Which of 10 crystals of space group Fm-3m that contain hydrogen has a band gap of 0.92 eV, to within 0.10 eV? To answer this, candidates are calculated one after another with PBEsol in GPAW.

The formation energy of each candidate is known from earlier calculations and is listed below.

| candidate | formation energy (eV/atom) |
|---|---|
| MgZnAg2H6 | 0.44 |
| Cs2TiInH6 | −0.02 |
| Ca2OsH6 | −0.66 |
| Rb2GaAuH6 | −0.07 |
| Mg2OsH6 | −0.40 |
| Cs2PtH6 | −0.44 |
| HgGeH6 | 0.33 |
| Cs2MnTlH6 | −0.03 |
| Cs2ScInH6 | −0.15 |
| Li2MgZnH6 | −0.07 |

In earlier results for crystals of space group Fm-3m that contain hydrogen, the crystals with a higher formation energy mostly have a smaller band gap. The search makes use of this.

1. Starting with Cs2MnTlH6, one obtains a band gap of 0.00 eV.
2. This is too low, so a crystal with a lower formation energy is taken next. The choice is Cs2ScInH6, with a formation energy of −0.15 eV/atom, and it gives 0.97 eV.

It is thus the crystal that was sought, and the search ends here.